### Control of uniaxial stress in CrMo3N4 (P-3m1) by strain along [1-100] under uniaxial stress

We determine the strain along [1-100] under uniaxial stress at which the uniaxial stress of CrMo3N4 (P-3m1) reaches −4.443 GPa to within 0.800 GPa, using PBEsol calculations in the unnamed plane-wave code. The settings considered here are limited to -1.6, -0.8, +0.8 and +1.6 %.

A first run is performed at −1.6 % and gives −8.537 GPa. The present value is too low. Because more stretching needs more tensile stress, the appropriate next setting is −0.8 %, and this yields −4.162 GPa. As this matches −4.443 GPa within the tolerance, the procedure is complete after two runs. The interpolated setting for exactly −4.443 GPa is approximately −0.851 %.